## Finding the pressure that gives MnAu2 (I4/mmm) a chosen maximum atomic spin moment

At which pressure does the maximum atomic spin moment of MnAu2 (I4/mmm) reach 3.75 μB, to within 0.01 μB? We answer this with PBEsol calculations in FLEUR MaX-R8.1. The structures used here come from an earlier relaxation with PBE. We can run the calculations at 0, 5, 10 and 15 GPa, and at no other settings.

The first run, at 0 GPa, gives 3.90 μB.

Starting from an extreme setting gave a value that is too high. That leaves settings on one side only, and the next run, with 5 GPa, gives 3.84 μB.

The last step went the right way but not far enough, so we go further, to 15 GPa. It gives 3.75 μB.

That is within the tolerance, which ends the search after three runs.